Calculations with MACE-MPA-0 in MACE, one candidate at a time, are to find which of 11 crystals that contain aluminium has a shear modulus of 20 GPa within 2 GPa.

Earlier calculations give the formation energy of each candidate, as listed in the table below.

| candidate | structure | formation energy (eV/atom) |
|---|---|---|
| Al4GaSb2As3 | R3m | −0.30 |
| Al2Co3Au3 | Fmmm | −0.09 |
| Ti3AlNi4 | Im-3m | −0.41 |
| AlCu2Ag | Heusler | −0.06 |
| Al5SbAs4 | R3m | −0.40 |
| La2AlGa3Ni2 | Cmmm | −0.64 |
| Al3InCd2O8 | R-3m | −2.31 |
| AlGa3Sb2As2 | R3m | −0.23 |
| Al2GaB3P6 | P3m1 | −0.18 |
| ScHfAlGa | Imma | −0.42 |
| Zr2NbAl9 | C2/m | −0.46 |

Since earlier results for crystals that contain aluminium mostly pair a higher formation energy with a lower shear modulus, the search is steered accordingly.

For Al2Co3Au3, the first candidate, the shear modulus comes out as 57 GPa. Since the result lies above the target, the next candidate should have a higher formation energy. The choice is AlCu2Ag (−0.06 eV/atom), giving 19 GPa. This crystal is therefore the one sought, found after two runs.